For CaPbSb4O12 (P-31m), we look for the strain along [1-100] under uniaxial stress that brings the minimum direct gap to 2.744 eV, within 0.010 eV. Each run uses PBEsol in Quantum ESPRESSO 7.5. The runs are limited to -2, -1, 0, +1 and +2 %, and nothing in between.

We start at 0 % and get 2.861 eV. That is too high, and one run doesn't tell us which way to go, so we try +1 % next, which gives 2.805 eV. If we draw a straight line through the last two points, it reaches the target near +2.1 %. We run the closest available setting, +2 %, and get 2.746 eV. That falls inside the tolerance around the target, and we are done after three runs.